Here we search among 13 films with (010) faces for a crystal with an electron affinity of 3.57 eV, give or take 0.10 eV. Each candidate is calculated separately with HSE06@PBE in GPAW. The geometry of each crystal was taken from a previous relaxation, which used PBEsol as its method.

We can draw on earlier calculations here, since they give the band gap of every candidate. The table that follows summarizes them.

```
candidate           crystal structure                              film  band gap (eV)
MgSnO2(010)                    P2_1/m                             5.3 Å           2.35
Cd3Se2S(010)                     Imm2                             6.4 Å           2.43
SnS(010)                         Pnma                             6.0 Å           1.13
Al2GaInP4(010)                     Cm                             9.8 Å           1.71
Ge3Sn3Te3SeS2(010)                 Cm                            12.4 Å           1.07
RbBSe3(010)                    P2_1/c                            12.3 Å           2.63
MgCdSe2(010)                   Pmn2_1                             8.5 Å           2.98
CaF2(010)                        Pnma                             8.9 Å           8.54
TaAlO4(010)                      Pbcn                            11.3 Å           5.34
SiGeN2O(010)                       Cc                            11.3 Å           3.89
ZrHfO4(010)                      Pmmn                             5.4 Å           4.31
Ge2SnC3(010)                     Imm2                  20.0 Å, H-capped           2.38
Si2Ge2H(010)                        –  13 Å, H-capped, H at the surface           1.04
```

Earlier results for films with (010) faces show that those with a larger band gap mostly have a smaller electron affinity, and we can use this to guide our choice. The first candidate is TaAlO4(010), and the calculation gives an electron affinity of 2.99 eV. That falls short of the target, so we move to a smaller band gap and calculate ZrHfO4(010) (4.31 eV). The result is 1.52 eV. With ZrHfO4(010), the value went the wrong way, so the band gap cannot be the only thing that counts. The search goes on. Since the result is too low, the next candidate should have a smaller band gap. Si2Ge2H(010), at 1.04 eV, gives 3.63 eV. With this result we have found the crystal we were after, and no further calculations are needed. In total, the search for 3.57 eV took three runs.